## Identifying a candidate with the required degree of spin polarisation near the Fermi level among crystals that contain tellurium

This section searches 14 crystals that contain tellurium for one with a degree of spin polarisation near the Fermi level of 46.0 % within 3.0 %. Each candidate's degree of spin polarisation near the Fermi level is calculated in turn with rVV10, using the unnamed code. The mean nearest-neighbour distance of each candidate is known from earlier calculations and is listed below.

```
candidate           mean nearest-neighbour distance (Å)
TiVTe4 (P2/m)                                      2.77
CrTe2 (P-3m1)                                      2.72
Cr2Pb2Te5 (P-3m1)                                  2.95
ZrVTe2S2 (P-6m2)                                   2.71
Re2TeSe2S (P3m1)                                   2.55
HfMoTe2Se2 (P2/m)                                  2.71
TaFeTe2Se2 (P-6m2)                                 2.64
TiHgSnTe4 (R3m)                                    2.90
VTe2 (CdI2 type)                                   2.74
V2Ge2Te5 (P-3m1)                                   2.87
V2Sn2Te5 (P-3m1)                                   2.94
VCr2Te4Se2 (C2/m)                                  2.60
V2Pb2Te5 (P-3m1)                                   2.96
TaMnTe2Se2 (P-6m2)                                 2.67
```

Among crystals that contain tellurium, a larger mean nearest-neighbour distance has mostly gone with a higher degree of spin polarisation near the Fermi level in earlier results. This trend is used to choose which candidate to try.

The first candidate is V2Ge2Te5, whose degree of spin polarisation near the Fermi level comes out at 94.9 %. Since the result is above the target, TaFeTe2Se2 is chosen next for its smaller mean nearest-neighbour distance of 2.64 Å. Its result is 6.8 %. Drawing a straight line through the two latest results gives a mean nearest-neighbour distance of about 2.74 Å. VTe2, with 2.74 Å, is the nearest of those remaining and gives 74.3 %. The result lies above the target. The next choice, TaMnTe2Se2, has a smaller mean nearest-neighbour distance of 2.67 Å and gives 16.5 %. The result lies below the target. The next choice, CrTe2, has a larger mean nearest-neighbour distance of 2.72 Å and gives 45.4 %. This crystal is therefore the one being looked for.